This problem asks for the biaxial strain in the (001) plane that brings the in-plane stress of AlIn2BN4 (I-4) to 2.2 GPa, within 0.5 GPa. Each run is an r2SCAN calculation in the unnamed code. Only the settings -2, -1, +1 and +2 % are available for the runs.

A first run is made at -2 %. It gives -5.7 GPa. With the value too low, the choice of the next setting follows from physics: more stretching needs more tensile stress. The run at -1 % gives -2.7 GPa. Drawing a straight line through the last two points puts the target near +0.6 %. The next run is therefore made at +1 %, the nearest available setting, and gives 2.5 GPa. The target is thus met within the tolerance, and the search concludes after three runs.